### Locating the strain along [100] under uniaxial stress at which CaMgF4 (Cmmm) attains a given band gap

The aim of this series is to determine at which strain along [100] under uniaxial stress the band gap of CaMgF4 (Cmmm) reaches 6.674 eV, within 0.007 eV. Calculations with PBEsol in Quantum ESPRESSO 7.5 are used to answer this. Calculations can be carried out only at the following settings: 0, +1.2, +2.4 and +3.6 %.

The initial run was made at 0 % and produced 6.745 eV. The first run used the setting at one end of the range, and its value came out too high. That leaves only the settings on one side, so +1.2 % is tried next. It gives 6.719 eV.

A linear estimate from the last two results places the target at about +3.3 %. The run was made at +3.6 %, the closest setting available, and yielded 6.652 eV. On a straight-line estimate through the last two results, the target lies at about +2.8 %. The next run was therefore made at +2.4 %, the nearest possible setting, and gave 6.687 eV. Although the target of 6.674 eV lies between the results of the neighbouring settings +2.4 % and +3.6 %, neither result is within the tolerance, and the search concludes here. The closest is +2.4 %, with 6.687 eV. A linear estimate between the two results puts the target near +2.8 %.

A summary of every run described above follows, listed in the order in which the runs were completed.

| strain (%) | band gap (eV) |
|---|---|
| 0 | 6.745 |
| 1.2 | 6.719 |
| 3.6 | 6.652 |
| 2.4 | 6.687 |